# Controlling the strain normal to the plane of Ba2HfTiO6 (P4/mmm) with the biaxial strain in the (100) plane

For Ba2HfTiO6 (P4/mmm), we look for the biaxial strain in the (100) plane that brings the strain normal to the plane to −0.88 %, allowing a tolerance of 0.20 %. Each run is an r2SCAN calculation in VASP. Calculations can be run only at the settings -3, -1.5, +1.5 and +3 %.

Our starting point is +3 %. There the result is −1.72 %.
The result is too low. Physics helps with the next choice here: a crystal that is stretched in a plane usually gets thinner across it. Following this, we move to −1.5 %, which gives 0.93 %.
If we draw a straight line through the last two results, it meets the target near +1.6 %. We therefore run at +1.5 %, the closest available setting, and obtain −0.88 %.
With this, the target of −0.88 % is met within the tolerance, and we stop.